Out of 10 crystals that contain zinc, which one has a volume per atom of 8.8 Å³ within 0.6 Å³? Candidates are calculated one at a time with PBE in VASP 6.6.1 to answer this.

The mean atomic mass is already known for every candidate and is listed below.

```
candidate,structure,mean atomic mass (u)
Zn3CdS4,P-43m,54.6
Zn3Se2S,P2_1,64.4
Li2ZnO2,P-1,22.3
ZnSe,rock salt,72.2
Zn3BH9,P-3m1,16.6
ZnTlO2,P4/mmm,75.4
ZnCd5S6,P3m1,68.3
ZnCu,Cmmm,64.5
ZnBe2Te5,I4/mmm,90.2
ZnSbO,P4/mmm,67.7
```

In earlier results for crystals that contain zinc, those with a higher mean atomic mass have mostly had a larger volume per atom as well, and this guides the choice here.

Zn3Se2S was calculated first and gives a volume per atom of 22.4 Å³. The result is too high, so a crystal whose mean atomic mass is lower comes next. That is Li2ZnO2 (22.3 u), which gives 9.0 Å³. This crystal fits the requirement, so no further candidates need to be checked.